We sought the biaxial strain in the (001) plane at which the maximum zone-centre phonon frequency without LO shift of GeO2 (rutile) reaches 791.8 cm⁻¹, within 3.0 cm⁻¹, using MACE-MPA-0 calculations in MACE. Runs can be carried out only at -2, -1, 0, +1 and +2 %, with no intermediate settings.

We began at 0 %, which yields 775.3 cm⁻¹. This is too low, and since a single run does not show which direction to take, a second run was made at +2 %, giving 746.3 cm⁻¹. From a straight line through the last two points, the target should lie at roughly −1.1 %. The run at −1 %, the nearest setting available, yields 792.3 cm⁻¹. The target is met at −1 %, where we obtain 792.3 cm⁻¹, after a total of three runs.